This search uses PBE in GPAW to find out at which strain along [100] under uniaxial stress the transverse strain of TiSi2 (Fddd) comes to 0.21 %, within 0.02 %. The available settings are limited to -1.5, -0.75, +0.75 and +1.5 %.

The first run, at +0.75 %, gives -0.11 %. So far the result is too low, and a crystal that is stretched in one direction usually shrinks across it. That points to -0.75 %, and the run there gives 0.11 %.

A straight line through the last two runs reaches the target at about -1.43 %. The nearest available setting is -1.5 %, which gives 0.22 %. This result is within tolerance, and the search is done.